We determine the share of Cu replaced by Ag at which the lattice parameter b of AlCu5 (P2/m) reaches 2.7727 Å, within 0.0100 Å, using EAM calculations in LAMMPS. Calculations are available only at 0, 20, 80 and 100 %.

We begin at 0 %, which gives 2.5964 Å. At the extreme setting the first result was too low, which leaves settings on one side only. The next run, at 20 %, gave 2.7676 Å. With this, the search for 2.7727 Å is complete after two runs.